The aim is to find the pressure that brings the density of Cd5Se2S3 (R3m) to 5.117 g/cm³, to within 0.030 g/cm³. Each run is a calculation with PET-OMat-S in UPET. Calculations are available only at 0, 2, 4 and 8 GPa.

A first run at 0 GPa yields 4.910 g/cm³. The value found up to this point is too low. Pressure raises the density, so the search moves to 4 GPa, where the result is 5.261 g/cm³. A linear estimate from the two latest runs gives about 2.4 GPa. Running at 2 GPa, the closest available setting, yields 5.096 g/cm³. The result is within the tolerance, and with that the search is complete after three runs.